# Which of the crystals of space group P6_3/mmc has the density I want?

I had 11 crystals of space group P6_3/mmc and wanted one with a density of 2.581 g/cm³, give or take 0.300 g/cm³. Using CHGNet 0.3.0 in the chgnet package, I calculated the density for one candidate after another. For every candidate, the mean atomic mass is already known:

\begin{tabular}{lr}
\hline
candidate & mean atomic mass (u) \\
\hline
CrMoN2 & 43.99 \\
MgAl3 & 26.31 \\
Mg3Al & 24.97 \\
K3Sb & 59.76 \\
TiC & 29.94 \\
HfC & 95.25 \\
Fe & 55.84 \\
ZrC & 51.62 \\
Sr & 87.62 \\
Ta4AlC3 & 98.35 \\
ScAl3C3 & 23.13 \\
\hline
\end{tabular}

Earlier results offer a useful hint for crystals of space group P6_3/mmc. Those with a higher mean atomic mass mostly also have a higher density, so I chose with that in mind.

I began with K3Sb and got 2.260 g/cm³. That is too low, so next comes a crystal with a higher mean atomic mass: Sr, with 87.62 u. It gives 2.653 g/cm³. So this is the crystal the search was meant to find.